In this exercise, the formation energy of 8 crystals that contain nitrogen is calculated candidate by candidate with r2SCAN+D3(BJ) in the unnamed plane-wave code, until one is found at −1.304 eV/atom within 0.020 eV/atom.

For each candidate, the mean nearest-neighbour distance has already been calculated. The table gives these values.

| candidate | mean nearest-neighbour distance (Å) |
|---|---|
| CuH12C4Br2N20 (P4nc) | 1.235 |
| H4C9SN2 (C2/m) | 1.244 |
| ScB3N4 (Imm2) | 1.516 |
| CuH12C4N20Cl2 (P4nc) | 1.230 |
| Ge3N4 (I-43d) | 1.841 |
| Ga6AsN5 (P31m) | 1.986 |
| AlGa2In3N6 (Cm) | 1.979 |
| TiNbCN (P4/mmm) | 2.161 |

The choice is guided by a tendency seen in earlier results for crystals that contain nitrogen: a larger mean nearest-neighbour distance mostly goes with a lower formation energy.

1. We begin with ScB3N4, for which the calculation gives −0.552 eV/atom.
2. The result exceeds the target. We therefore turn to TiNbCN, whose mean nearest-neighbour distance is larger at 2.161 Å, and obtain −1.301 eV/atom.

This crystal is therefore the one sought, and the search ends here.